Calculations with PBE+D3(BJ) in VASP are made one candidate at a time, to find which of 9 crystals that contain zirconium has a maximum zone-centre phonon frequency without LO shift of 347.96 cm⁻¹, within 10.00 cm⁻¹. For every candidate, the bulk modulus is known from previous calculations:

```
candidate,bulk modulus (GPa)
ZrHfP2Cl2 (Pm),32.7
ZrIN (Pmmn),40.1
ZrS3 (P2_1/m),43.3
ZrHfI4Cl4 (P2),10.3
Zr2HfSeS5 (P3m1),39.2
Zr3Se4S2 (C2/m),36.8
ZrPtSn2Se8 (P2/m),34.1
ZrTiS4 (P-3m1),41.1
ZrTe2 (CdI2 type),33.8
```

Guided by earlier results for crystals that contain zirconium, the search relies on the finding that those with a higher bulk modulus mostly show a higher maximum zone-centre phonon frequency without LO shift.

A calculation for ZrTiS4 opens the search and yields 368.20 cm⁻¹.

Since the value is above the target, Zr2HfSeS5 follows, its bulk modulus of 39.2 GPa being lower. It returns 342.78 cm⁻¹.

This is the crystal the search was looking for, found after two runs.